**Finding a match for a specified mean nearest-neighbour distance among crystals that contain vanadium**

The goal was to identify which of 14 crystals that contain vanadium has a mean nearest-neighbour distance of 2.61 Å to within 0.03 Å. For this purpose, the mean nearest-neighbour distance was calculated with PET-OMAD-S in UPET, one candidate after another.

The known values of the mean atomic mass for the candidates are collected in the following table.

| candidate | structure | mean atomic mass (u) |
|---|---|---|
| Ti2VCN2 | I4mm | 31.1 |
| VWC2 | P4/mmm | 64.7 |
| ZrTaV4 | I2_12_12_1 | 79.3 |
| VAs | Pnma | 62.9 |
| HfTiV4H8 | I-4 | 31.3 |
| VWSi2 | Pmm2 | 72.7 |
| VN | zinc blende | 32.5 |
| TaVIn2O8 | Amm2 | 49.1 |
| Ti2Ta2VC5 | R-3m | 56.9 |
| NbVN2 | Pmm2 | 43.0 |
| HfTi2VSi4 | Pmm2 | 54.7 |
| VMo3 | Cmmm | 84.7 |
| Nb3V3GaGe | R3 | 71.7 |
| VCoSi | Pnma | 46.0 |

Earlier results for crystals that contain vanadium show that those with a higher mean atomic mass mostly also have a larger mean nearest-neighbour distance, and this trend guided the choice among the candidates.

For the first candidate, Ti2VCN2, we obtain a mean nearest-neighbour distance of 2.05 Å. This is below the target, so we turned to a crystal with a higher mean atomic mass, namely VAs (62.9 u), which gives 2.42 Å. A straight line through the last two results puts the target at a mean atomic mass of about 79.2 u. Of the candidates left, ZrTaV4 comes nearest, with 79.3 u. It gives 2.62 Å. This candidate is accordingly the crystal in question, which brought the search to an end.